The volume per atom of AlInO3 (R3c) as we varied the strain along [11-20] under uniaxial stress

The question was at which strain along [11-20] under uniaxial stress the volume per atom of AlInO3 (R3c) would reach 9.79 Å³, within 0.01 Å³, and we answered it with LDA calculations in the unnamed code. Only the settings -4.5, -3, -1.5 and 0 % are admissible for the calculations.

Our first try was at 0 %, which came out at 9.90 Å³. At this point the value was too high. We knew that stretching a crystal usually gives it more volume, so we moved to -1.5 %, which gave 9.85 Å³. A straight line through the last two runs reached the target at about -3.3 %. The nearest setting available was -3 %, and it gave 9.80 Å³. That met the target. At -3 % we had 9.80 Å³, close enough to 9.79 Å³, after three runs.